# Screening crystals that contain gallium for a wanted band gap

Here there are 13 crystals that contain gallium, and the goal is the one whose band gap comes to 2.26 eV, within 0.10 eV. Each candidate is calculated separately with LDA, using GPAW. The starting point is a set of structures relaxed with r2SCAN, a different method from the one behind these results. For every candidate the mean atomic mass is already known, and here it is:

```
candidate      structure  mean atomic mass (u)
Al2Ga3InAs3N3       P31m                    54
GaAsS4               I-4                    45
Ga3In3Sb5P            Pm                    99
GaAl3N4               Cm                    26
GaInAs2              R3m                    84
Ga6SbAs2P3            Cm                    65
AlGaInSb3           Imm2                    96
ScAl2GaO6             R3                    26
Ga3InAsP3             Cm                    61
Al2Ga3InAs6         P3m1                    69
ScAl3Ga4N8            Pm                    32
GaAlSb2               Cm                    85
AlGa2N3           Cmc2_1                    35
```

Earlier results for crystals that contain gallium show that a higher mean atomic mass mostly goes with a smaller band gap, and we use that to pick the next candidate. Our first pick is AlGaInSb3. It comes out at 0.00 eV. Since that is too low, Ga3InAsP3, with a lower mean atomic mass of 61 u, is next. Result: 0.78 eV. The value is too low. The next choice is therefore ScAl3Ga4N8, which has a lower mean atomic mass of 32 u, and its result is 2.86 eV. We're above the target, so we pick GaAsS4, whose mean atomic mass of 45 u is higher. That gives 1.65 eV. The linear estimate from the last two results is a mean atomic mass of about 38 u. Of those left, AlGa2N3 is nearest, with 35 u, and it comes out at 2.81 eV. So here is where the search ends up. Going by the results so far and the rule we used to steer it, the crystal we want should have its mean atomic mass somewhere between 35 u and 45 u, but none of the untried candidates falls in that window. After five runs, the closest we got was the value of AlGa2N3, at 2.81 eV.